# Picking, from crystals that contain silicon, a crystal with a chosen band gap

Problem: which of 8 crystals that contain silicon has a band gap of 3.2 eV, within 0.2 eV? The band gap is calculated for one candidate at a time with HSEsol in the unnamed code. The crystal structures used here had previously been relaxed with r2SCAN.

We start from the mean atomic mass, which is known for all candidates:

| candidate | structure | mean atomic mass (u) |
|---|---|---|
| Zn4SiSnO8 | F-43m | 38.3 |
| Y2TiSiO7 | Cm | 33.3 |
| HgSiSnO | R3m | 90.8 |
| NbRu3Si2 | P4/mmm | 75.4 |
| Y2SiGeO7 | Cm | 35.5 |
| Si6GeSn | P-42m | 45.0 |
| Ru3MoSi2 | P4/mmm | 75.9 |
| HfSi2O6 | C222 | 36.7 |

Since earlier results for crystals that contain silicon show that a higher mean atomic mass mostly comes with a smaller band gap, the mean atomic mass serves as a guide.

To start, we take HfSi2O6, which gives 6.6 eV.

To bring the value down, NbRu3Si2 is calculated (mean atomic mass 75.4 u, higher): 0.0 eV.

As the value falls short of the target, the next candidate should have a lower mean atomic mass. This is Si6GeSn, at 45.0 u, which gives 0.6 eV.

Too low, then. Next is Zn4SiSnO8, whose mean atomic mass of 38.3 u is lower, and it yields 3.2 eV.

This is the crystal we were looking for, so the search ends.